Which of 13 crystals that contain hafnium has a formation energy of −0.728 eV/atom, within 0.100 eV/atom? The formation energy is calculated for one candidate at a time with OFR2 in VASP.

From earlier calculations, the candidates have the following mean nearest-neighbour distances:

| candidate | mean nearest-neighbour distance (Å) |
|---|---|
| Hf2NbN (Cmmm) | 2.1877 |
| Hf2TaN (Cmmm) | 2.1881 |
| Hf2SiGeO8 (I-4m2) | 1.7594 |
| HfZn3Ga3 (R-3m) | 2.7335 |
| HfTe (WC type) | 2.8746 |
| ZrHfNb2N4 (P3m1) | 2.2114 |
| Hf2TlC (P6_3/mmc) | 2.4745 |
| KSrHf2O6 (P4/mmm) | 2.2198 |
| HfMoSi (Ima2) | 2.5964 |
| Hf2TiN (Cmmm) | 2.1688 |
| ZrHf2N (Cmmm) | 2.2238 |
| HfTi2TaN4 (Pmm2) | 2.1554 |
| HfWSi (Ima2) | 2.5903 |

In earlier results on crystals that contain hafnium, the formation energy was mostly higher for those with a larger mean nearest-neighbour distance. This trend guides the choice.

The first calculation, for Hf2TiN, gives a formation energy of −0.938 eV/atom.

The value is too low. Moving to a larger mean nearest-neighbour distance, we take ZrHf2N, whose mean nearest-neighbour distance is 2.2238 Å, and obtain −1.079 eV/atom.

ZrHf2N goes against the rule of thumb, since its result lies further from the target. The mean nearest-neighbour distance alone does not decide the outcome. To raise the value, the next choice has a larger mean nearest-neighbour distance: HfWSi, with 2.5903 Å, giving −0.426 eV/atom.

A straight line through the two latest results reaches the target at a mean nearest-neighbour distance near 2.4208 Å. Hf2TlC has the closest mean nearest-neighbour distance of the remaining crystals, 2.4745 Å, and yields −0.752 eV/atom.

This crystal is the match, and the search concludes.